The goal is a minimum direct gap of 5.803 eV, within 0.004 eV, for La2O3 (P-3m1), and the setting we vary is the pressure. All runs use HSE06@PBE in GPAW 26.7.0. These calculations start from structures that had already been relaxed with PBEsol. Only the settings 0, 2, 4, 6 and 8 GPa are available for runs, so the search is limited to these.

A first run at 0 GPa comes out at 5.817 eV. Since the extreme setting we began with gave a value that was too high, the search could only proceed in one direction. Running 4 GPa next gave 5.774 eV.

Fitting a straight line through the two most recent results gives about 1.3 GPa, and the nearest setting, 2 GPa, yields 5.795 eV. Between the neighbouring settings 0 GPa and 2 GPa the result passes the target of 5.803 eV, yet neither of them lands within the tolerance. The closest we can get is 2 GPa, which gives 5.795 eV. A linear estimate between the two places the target at about 1.3 GPa.

The table below lists every run described above, in the order they were carried out.

\begin{tabular}{lr}
\hline
pressure (GPa) & minimum direct gap (eV) \\
\hline
0 & 5.817 \\
4 & 5.774 \\
2 & 5.795 \\
\hline
\end{tabular}